**Finding a crystal with a wanted formation energy among crystals of space group Cm that contain antimony**

Among 12 crystals of space group Cm that contain antimony, one with a formation energy of -0.129 eV/atom, within 0.008 eV/atom, is sought. Candidates are calculated one at a time with PBE in Quantum ESPRESSO.

Each candidate comes with a known mean atomic mass:

| candidate | mean atomic mass (u) |
|---|---|
| Pd3Rh3Bi5Sb | 149.55 |
| Ga5InSb3As3 | 87.79 |
| AlGa4Sb2As3 | 77.42 |
| In4SbAsP2 | 89.74 |
| AlGaIn3Sb5 | 105.00 |
| AlIn5Sb6 | 110.97 |
| AlGa5Sb5N | 83.20 |
| Al4Sb3P | 63.02 |
| AlGa3Sb2As2 | 78.69 |
| Al2Ga3Sb2As2P | 68.75 |
| Al3Ga2SbP4 | 46.60 |
| Al2Ga4Sb2AsP3 | 62.02 |

For crystals of space group Cm that contain antimony, earlier results show that the formation energy is mostly higher when the mean atomic mass is higher, so the next candidate is chosen with that in mind.

The search starts with AlGa3Sb2As2, which gives -0.231 eV/atom. Too low, so the search moves to a higher mean atomic mass. AlGaIn3Sb5, at 105.00 u, gives -0.131 eV/atom. Its result matches the target of -0.129 eV/atom within the tolerance, and the search stops after two runs.